I looked for the strain along [010] under uniaxial stress at which the density of AlCuSb4Te8 (C2/m) reaches 6.779 g/cm³, within 0.005 g/cm³, by calculating it with LDA in SIESTA. Only -2, -1, 0, +1 and +2 % can be used as settings.

At +1 %, the first calculation yields 6.760 g/cm³.

At this point the result was too low. It is known that stretching a crystal usually lowers its density, so the next run used 0 % and gave 6.780 g/cm³.

This is within the tolerance of the target, so I stopped the search here.

Interpolated between the calculated points, the setting for exactly 6.779 g/cm³ is roughly +0.05 %.